Which of 8 rhenium-doped crystals has a change in volume per atom of 0.52 %, within 0.05 %? To answer this, we run PBE calculations in VASP, one candidate at a time. The following table shows the distance to the site's neighbours of the candidates, which earlier calculations provide.

| candidate | crystal structure | defect | mean distance to neighbours (Å) |
|---|---|---|---|
| RuAsP | Pmn2_1 | Re-doped, cell of 24 atoms | 2.449 |
| TaW2 | P-3m1 | Re-doped, cell of 27 atoms | 2.764 |
| LiOsO3 | R-3c | Re-doped, cell of 40 atoms | 1.925 |
| MoGe2 | I4/mmm | Re-doped, cell of 27 atoms | 2.734 |
| NbWSi4 | C2/m | Re-doped, cell of 36 atoms | 2.653 |
| Ta3NbO10 | Pmm2 | Re-doped, cell of 28 atoms | 2.118 |
| Mo | bcc | Re-doped, cell of 32 atoms | 2.736 |
| TaCo6Mo | P4/mmm | Re-doped, cell of 32 atoms | 2.513 |

The choice follows a trend from earlier results. In rhenium-doped crystals, the change in volume per atom is mostly smaller when the distance to the site's neighbours is larger.

We begin the search with Re-doped TaW2. Its change in volume per atom comes out as −0.75 %. With the result below the target, we turn to a smaller distance to the site's neighbours. The candidate Re-doped Ta3NbO10 has a distance to the site's neighbours of 2.118 Å and gives 0.51 %. The result falls within the tolerance, so this is the crystal the search is after.